# Strain along [0001] under uniaxial stress as a control on the volume per atom of YAl3O6 (R3)

At which strain along [0001] under uniaxial stress does the volume per atom of YAl3O6 (R3) reach 9.85 Å³, within 0.01 Å³? We answer this with MACE-MPA-0 calculations in MACE 0.3.16. The choice of settings is limited to -3.6, -2.4, -1.2 and 0 %.

A first run at 0 % returns 9.89 Å³.

It is known that stretching a crystal usually gives it more volume. The value so far is too high, so the next run uses -2.4 %, with a result of 9.74 Å³.

Fitting a straight line to the last two results puts the target near -0.6 %. The run at -1.2 %, the nearest setting, gives 9.82 Å³.

Between the neighbouring settings -1.2 % and 0 % the result passes the target of 9.85 Å³, yet neither falls within the tolerance. The closer one is -1.2 %, at 9.82 Å³. By linear interpolation the target would be reached at about -0.7 %.